Using MS2 in VASP 6.6.1, we calculate the effective electron mass of one candidate at a time, looking among 8 crystals of space group P3m1 for one that gives 0.314 mₑ within 0.010 mₑ. The geometry of each crystal comes from an earlier relaxation with PBE, a separate method. Here is the band gap for each candidate, as found in earlier calculations.

| candidate | band gap (eV) |
|---|---|
| Pb2SeS | 1.414 |
| Mg4SiGeO8 | 4.132 |
| YAl7N8 | 2.798 |
| Al7GaN8 | 3.551 |
| Al7InN8 | 1.484 |
| ScGaInN3 | 0.859 |
| ScInN2 | 0.841 |
| Al7BN8 | 4.304 |

When we look at earlier results for crystals of space group P3m1, a larger band gap tends to go with a larger effective electron mass. That gives us a sensible way to choose.

To begin, we take YAl7N8, which gives 0.465 mₑ.

We are above the target, so we go to ScGaInN3, whose band gap of 0.859 eV is smaller. This gives 0.132 mₑ.

Too low. The next candidate should have a larger band gap, so we take Al7InN8, at 1.484 eV, and get 0.466 mₑ.

If the band gap and the result were linked by a straight line, the target would sit at about 1.200 eV. We choose Pb2SeS, whose band gap of 1.414 eV is closest, and get 0.323 mₑ.

We are now close enough to the target of 0.314 mₑ, and this crystal is the one we wanted.